# Setting the volume per atom of AlAgO2 (P6_3/mmc) by varying the biaxial strain in the (11-20) plane

Which biaxial strain in the (11-20) plane gives AlAgO2 (P6_3/mmc) a volume per atom of 10.89 Å³, within 0.02 Å³? We address this with r2SCAN+D3(BJ) calculations in the unnamed plane-wave code. Calculations are available only at -1.5, -0.75, 0, +0.75 and +1.5 %.

We start at -1.5 %. This gives 10.64 Å³. The result to date is too low. The next step follows from the fact that stretching a crystal usually gives it more volume. Setting -0.75 % gives 10.76 Å³. A linear estimate places the target near +0.06 %. The closest available setting is 0 %. The run gives 10.88 Å³. The search is complete after three runs, as this result lies within the tolerance.